# Identifying a crystal with a specified ionisation energy among films with (111) faces

This section searches 10 films with (111) faces for an ionisation energy of 7.44 eV, with a tolerance of 0.20 eV. The ionisation energy of each candidate is computed in turn with SIESTA at the WC level. The following table gives the mean nearest-neighbour distance of every candidate. These values come from earlier calculations.

| candidate | crystal structure | film | mean nearest-neighbour distance (Å) |
|---|---|---|---|
| Si3F(111) | – | 10 Å, H-capped, F at the surface | 2.0006 |
| CsRbS(111) | – | 9 Å, Cs at the surface | 3.3353 |
| Ag2O(111) | Pn-3m | 10.9 Å | 2.0554 |
| Rb2S(111) | – | 9 Å, Rb at the surface | 3.3129 |
| BaF2(111) | fluorite | 10.9 Å | 2.6336 |
| SrF2(111) | fluorite | 10.2 Å | 2.4774 |
| Si3Br(111) | – | 10 Å, H-capped, Br at the surface | 2.3084 |
| RbNaS(111) | – | 9 Å, Na at the surface | 3.2756 |
| RbKS(111) | – | 9 Å, K at the surface | 3.3021 |
| Si3Cl(111) | – | 10 Å, H-capped, Cl at the surface | 2.2279 |

Earlier results for films with (111) faces show that those with a larger mean nearest-neighbour distance mostly have a lower ionisation energy. This was used to guide the choice. The first calculation is for BaF2(111) and gives 6.95 eV. Since the value is too low, the next candidate should have a smaller mean nearest-neighbour distance. SrF2(111) (2.4774 Å) is chosen and gives 7.31 eV. This is the crystal being searched for, and the search ends after two runs.